The question here is which of 17 crystals that contain manganese has a Fermi velocity of 7.3 ×10⁵ m/s, within 0.2 ×10⁵ m/s. We calculate the Fermi velocity for one candidate at a time with r2SCAN in the unnamed plane-wave code.

We start from the mean nearest-neighbour distance of the candidates, which earlier calculations have already provided.

\begin{tabular}{lrr}
\hline
candidate & structure & mean nearest-neighbour distance (Å) \\
\hline
MnCoIrSi & F-43m & 2.52 \\
MnCo2Sb & Heusler & 2.59 \\
MnRhSb & half-Heusler & 2.64 \\
MnBe3 & Cu3Au type & 2.30 \\
MnPtSb & half-Heusler & 2.69 \\
MnGaPt2 & Heusler & 2.68 \\
MnPt & CsCl type & 2.69 \\
MnCoPtGe & F-43m & 2.61 \\
MnPdO2 & R-3m & 1.99 \\
MnInPd2 & Heusler & 2.76 \\
MnInNi2 & Heusler & 2.61 \\
MnFe3 & P-6m2 & 2.39 \\
MnCoOsSi & F-43m & 2.51 \\
MnCo & CsCl type & 2.46 \\
MnCo3 & Cu3Au type & 2.55 \\
MnCoRhGe & F-43m & 2.55 \\
MnB2 & P6/mmm & 1.92 \\
\hline
\end{tabular}

For crystals that contain manganese, earlier results suggest that the mean nearest-neighbour distance and the Fermi velocity tend to rise together: a larger mean nearest-neighbour distance mostly means a higher Fermi velocity. That guides which candidate to try.

1. We start with MnCo3, which gives 3.3 ×10⁵ m/s.
2. To bring the value up, we choose a crystal with a larger mean nearest-neighbour distance, namely MnInPd2 (2.76 Å). The result is 8.6 ×10⁵ m/s.
3. Too high, so the next candidate should have a smaller mean nearest-neighbour distance. We take MnInNi2 (2.61 Å) and get 4.4 ×10⁵ m/s.
4. Too low, so the next candidate should have a larger mean nearest-neighbour distance. We take MnPt (2.69 Å) and get 7.4 ×10⁵ m/s.

So this crystal matches within the tolerance, and the search stops here.